# Selection of crystals of space group Cmcm by mean nearest-neighbour distance

Which of 11 crystals of space group Cmcm has a mean nearest-neighbour distance of 3.474 Å, within 0.060 Å? The mean nearest-neighbour distance is calculated for one candidate at a time with rev-vdW-DF2 in CP2K.

The mean atomic mass of each candidate is already known:

```
candidate  mean atomic mass (u)
Nb2O5                     37.97
CoB                       34.87
Ta2O5                     63.13
ZrCu                      77.39
MoB                       53.38
CsLi2Cl3                  42.19
BaSe3                     93.56
Ba4BiP                   131.55
WMo3S8                    60.68
Ba4BiAs                  138.87
V2O5                      25.98
```

Earlier results for crystals of space group Cmcm show that those with a higher mean atomic mass mostly have a larger mean nearest-neighbour distance, which guides the choice of candidates.

For Ta2O5, the first candidate, the mean nearest-neighbour distance comes out as 1.886 Å. To raise the result, Ba4BiAs, with a higher mean atomic mass of 138.87 u, is calculated next: 3.489 Å. This crystal meets the criterion, and the search concludes after two runs.